## A search among sulfur-doped crystals that contain nitrogen for a given substitution energy

The goal is a substitution energy of 3.432 eV, within 0.040 eV. We test 8 sulfur-doped crystals that contain nitrogen one by one, using PBEsol in GPAW. For each candidate, the distance to the site's neighbours is known from earlier calculations. The values are as follows.

| candidate | crystal structure | defect | mean distance to neighbours (Å) |
|---|---|---|---|
| ZrN | rock salt | S-doped, cell of 32 atoms | 2.4600 |
| Ge3N4 | I-43d | S-doped, cell of 28 atoms | 2.2534 |
| HfN | rock salt | S-doped, cell of 32 atoms | 2.4367 |
| SiGe5N8 | Pm | S-doped, cell of 28 atoms | 2.2258 |
| Si3N4 | P31c | S-doped, cell of 28 atoms | 2.1778 |
| MoN | P6_3mc | S-doped, cell of 32 atoms | 2.3482 |
| TiN | rock salt | S-doped, cell of 32 atoms | 2.3143 |
| Si2GeN4 | Imma | S-doped, cell of 28 atoms | 2.2222 |

Among sulfur-doped crystals that contain nitrogen, those with a larger distance to the site's neighbours mostly have a lower substitution energy, according to earlier results. The search uses this trend.

The first candidate is S-doped MoN. Its substitution energy comes out at 1.698 eV. Since this is too low, a crystal with a smaller distance to the site's neighbours is taken next: S-doped Si3N4, with a distance to the site's neighbours of 2.1778 Å, which gives 4.559 eV. A straight line through the last two results puts the target at a distance to the site's neighbours of about 2.2449 Å. Of the remaining candidates, S-doped Ge3N4 comes nearest, at 2.2534 Å. It gives 2.512 eV. A linear estimate from the last two results points to a distance to the site's neighbours near 2.2194 Å. The closest remaining candidate is S-doped Si2GeN4 (2.2222 Å). Its result is 3.451 eV. The result is close enough to 3.432 eV, so this is the crystal looked for.